Task: among 14 crystals of space group R-3, find one with a band gap of 1.7 eV, within 0.2 eV. Each candidate is calculated in turn with PBE in CP2K. The formation energy of every candidate is known from earlier calculations. Here they are.

```
candidate   formation energy (eV/atom)
ScNbTe3                         -0.867
VCr3Te6                         -0.328
ScNbSe3                         -1.213
Li2NbSbO6                       -1.965
NbCuO3                          -1.865
Na2MgSi2O6                      -2.287
ScNbS3                          -1.476
Al2O3                           -2.927
K6InAuS4                        -0.839
Ti3SiO8                         -2.678
NbAg2BiO6                       -1.118
Li2MgSi2O6                      -2.347
YScB2O6                         -3.037
Ga3InO6                         -1.682
```

Earlier results for crystals of space group R-3 show that a higher formation energy mostly goes with a smaller band gap. We use this to choose. The calculation for Li2MgSi2O6 comes first. It gives a band gap of 3.4 eV. The value is too high. A higher formation energy should help, so we try Ga3InO6 (-1.682 eV/atom). It gives 1.7 eV. The result meets 1.7 eV. This is the crystal we sought, found after two runs.